The band gap is calculated with HSE06 in VASP 6.6.1 for one candidate at a time, until one of 13 crystals of space group Immm gives 2.02 eV within 0.20 eV. Relaxation of the crystal structures had been carried out with r2SCAN in advance.

The candidates are listed with their known mean atomic mass.

| candidate | mean atomic mass (u) |
|---|---|
| Zn3Se2S | 64 |
| InSb | 118 |
| Hf3SiO8 | 58 |
| HfSi2GeO8 | 36 |
| Ti3SnO8 | 33 |
| Sn3PbO8 | 58 |
| AlIn2N3 | 50 |
| Mg5Se4S | 47 |
| Hf3SnO8 | 65 |
| HfSi3O8 | 33 |
| HgPb2Te3 | 166 |
| Zr3SnO8 | 43 |
| Ag2PdO2 | 71 |

Among crystals of space group Immm, a higher mean atomic mass has mostly been found together with a smaller band gap in earlier calculations, and the search is guided accordingly.

The search starts with HfSi3O8, for which 5.47 eV is obtained.

This is too high, so a crystal with a higher mean atomic mass is taken next: InSb, with 118 u. It gives 0.00 eV.

This is too low, so a crystal with a lower mean atomic mass is taken next: Ag2PdO2, with 71 u. It gives 1.13 eV.

The result is too low. AlIn2N3, whose mean atomic mass is lower at 50 u, follows and gives 1.98 eV.

The crystal sought is thus identified after four runs.